Runs with PBE in GPAW are used to find the strain along [001] under uniaxial stress at which SiGe5N8 (Pm) has a band gap of 2.37 eV, to within 0.01 eV. Calculations are available only at the following settings: -2, -1, 0, +1 and +2 %.

At 0 %, the first run yields 2.30 eV. Too low so far. To find out which way to move, a second run is made at -2 %, and it yields 2.37 eV. This is within the tolerance, and the search ends after two runs.